The search concerns 10 films that contain aluminium, and the goal is an ionisation energy of 6.7 eV, within 0.1 eV. With LDA in GPAW, the candidates are calculated one at a time.

The table that follows lists the band gap of each candidate, taken from earlier calculations.

```
candidate        crystal structure                    film  band gap (eV)
AlAgTe2(110)                 I-42d                   8.8 Å            1.3
GaAlAs2(010)                    Cm                  11.9 Å            1.3
AlIn2As2P(010)                  Cm                   8.3 Å            1.1
Al2O3(0001)                   R-3c                  12.9 Å            4.8
AlN(10-10)                wurtzite                  16.1 Å            2.8
AlAs(110)              zinc blende                   8.0 Å            1.1
Al4As3P(10-10)                   –  14 Å, P at the surface            1.5
Al3As2P(100)                 I-4m2                   3.9 Å            1.9
NbAlO4(010)                   Cmmm                  12.9 Å            1.5
Al2InSb3(11-20)               P3m1                   4.4 Å            1.3
```

Within films that contain aluminium, earlier results show the ionisation energy mostly rising as the band gap does, so that a larger band gap points to a higher ionisation energy. This guides the selection.

1. For AlIn2As2P(010), the first candidate, the calculation gives 5.4 eV.
2. With the last value too low, Al2O3(0001) is taken next, as its band gap (4.8 eV) is larger. The calculation yields 6.7 eV.

The crystal sought is therefore this one, found within the tolerance of the target after two runs.